A target transverse speed of sound among crystals that contain bromine

Using PET-OMAD-S in UPET, we calculate the transverse speed of sound of 12 crystals that contain bromine one by one until a value of 1.0 km/s, within 0.1 km/s, turns up.

The mean atomic masses of all candidates are available beforehand and listed here:

| candidate | structure | mean atomic mass (u) |
|---|---|---|
| RbHgBr3 | cubic perovskite | 105.15 |
| Sr4H4Br3Cl | I4mm | 52.47 |
| Mg2Cd2P2BrCl | C2 | 56.34 |
| Pb4IBr7 | Cm | 126.25 |
| K3BrCl2 | I4/mmm | 44.68 |
| K2PtBr4 | P4/mmm | 84.70 |
| Zn4Cd2Hg2P4Br3Cl | Fmm2 | 80.41 |
| CsK3Br4 | Pm-3m | 71.23 |
| RbKBr2 | P4/mmm | 71.09 |
| CsRbGeI5Br | Imm2 | 111.71 |
| Cs3KBr4 | Pm-3m | 94.68 |
| CsKBr2 | P4/mmm | 82.95 |

For crystals that contain bromine, earlier results show that the transverse speed of sound is mostly lower where the mean atomic mass is higher. We let this guide the search. The first candidate is Cs3KBr4, with a transverse speed of sound of 1.3 km/s. That result is too high, so a crystal with a higher mean atomic mass comes next: CsRbGeI5Br, whose mean atomic mass is 111.71 u. It gives 0.9 km/s. This is the crystal we were looking for, so the search ends here.